### The biaxial strain in the (001) plane at which LiBr (rock salt) reaches the wanted volume per atom

We looked for the biaxial strain in the (001) plane that brings the volume per atom of LiBr (rock salt) to 21.637 Å³, with a tolerance of 0.040 Å³, using PBE in CP2K 2026.2. Only the settings -1, 0, +1 and +2 % were possible for the runs.

The run at 0 % comes out at 21.090 Å³.
So far the value is too low. We know that stretching a crystal usually gives it more volume, so the next step was +2 %, which gave 21.653 Å³.
This meets the target of 21.637 Å³ within the tolerance, which ends the search.